Finding the biaxial strain in the (0001) plane that gives WN (WC type) a target volume per atom

Target: a volume per atom of 10.374 Å³ for WN (WC type), within 0.030 Å³. I vary the biaxial strain in the (0001) plane and calculate with WC, using SIESTA. My choice is limited to -1, 0, +1 and +2 %.

Starting point 0 %. Result: 10.199 Å³. So far the result is too low. I know that stretching a crystal usually gives it more volume. That points to +1 %, and there I got 10.329 Å³. Right direction, but not far enough. I go on to +2 %. It gives 10.457 Å³. No setting meets the tolerance. The target lies between the results of +1 % and +2 %, but neither is close enough. The closer one is +1 %, with 10.329 Å³. A straight line between the two results reaches 10.374 Å³ at about +1.4 %.